**A crystal with the target minimum direct gap among crystals of 5 elements**

To find which of 13 crystals of 5 elements has a minimum direct gap of 5.5 eV within 0.1 eV, I calculated the candidates one by one with HSE06 in VASP.

I used the already known mean atomic masses of the candidates, collected in the following table.

```
candidate      structure  mean atomic mass (u)
Ag2HgSiTeSe3          Cm                 101.1
Na2CdSnSe3S           Cm                  68.3
CdAg2GeSe2S2        Fmm2                  77.9
Ag2HgSiTe3S           Cm                 107.4
In2CuAgTe2Se2         C2                 101.8
Na2HgSnTe2S2        Fmm2                  85.6
BaSrScSbO6            R3                  48.8
CdAg2SiSe2S2          C2                  72.3
MgCuAgSiSe4          I-4                  67.5
CaCu2GeSe2S2          C2                  57.7
MgCu2GeSe2S2          C2                  55.8
ZnCuAgSiS4           I-4                  49.1
Ag2HgGeSe2S2        Fmm2                  88.9
```

I picked the next candidate using a trend seen in earlier results for crystals of 5 elements, where those with a higher mean atomic mass mostly have a smaller minimum direct gap.

1. The minimum direct gap of Na2HgSnTe2S2, the first candidate, is 1.0 eV.
2. Since the result falls short of the target, the next candidate has a lower mean atomic mass. I took ZnCuAgSiS4 (49.1 u) and obtained 2.4 eV.
3. To raise the result, I turned to BaSrScSbO6, which has a lower mean atomic mass of 48.8 u. Its result is 5.6 eV.

For BaSrScSbO6, I obtain 5.6 eV, which satisfies the target after three runs.